Out of 9 crystals of space group I4/mmm that contain silicon, we want the one with a degree of spin polarisation near the Fermi level of 15 %, give or take 2 %. Each candidate gets its own PBEsol run in the unnamed code.

First, the volume per atom of each candidate. These come from earlier calculations.

| candidate | volume per atom (Å³) |
|---|---|
| GdPt2Si2 | 16.9 |
| CeRu2Si2 | 16.6 |
| ThMn2Si2 | 16.0 |
| DyFe2Si2 | 14.3 |
| SmMn2Si2 | 15.6 |
| ErPt2Si2 | 16.7 |
| DyMn2Si2 | 15.0 |
| ThCo2Si2 | 15.2 |
| DyCo2Si2 | 14.1 |

Earlier results on crystals of space group I4/mmm that contain silicon tell us something. Volumes per atom and degrees of spin polarisation near the Fermi level mostly move in opposite directions there. A larger volume per atom points to a lower degree of spin polarisation near the Fermi level. That guides the search.

Let's begin with ThCo2Si2. We get 32 %. That's above the target. We go for a larger volume per atom: ThMn2Si2, with 16.0 Å³. Result: 16 %. Good. This is the crystal we wanted.